# Finding the biaxial strain in the (110) plane at which K2NaAlF6 (Fm-3m) reaches a given volume per atom

The target is a volume per atom of 13.9 Å³ for K2NaAlF6 (Fm-3m), within 0.1 Å³, and the setting to find is the biaxial strain in the (110) plane. The runs used PBEsol in VASP. Settings other than 0, +1, +2 and +3 % cannot be run.

Run one, at 0 %: 13.4 Å³. The value so far is too low. Since stretching a crystal usually gives it more volume, the next run was +2 %, which gave 13.7 Å³. From a straight line through the last two points, the target falls at about +3.3 %. At +3 %, the nearest setting, the result is 13.9 Å³. The result is within the tolerance. The search is finished after three runs.

For reference, the full list of runs, oldest first:

| strain (%) | volume per atom (Å³) |
|---|---|
| 0 | 13.4 |
| 2 | 13.7 |
| 3 | 13.9 |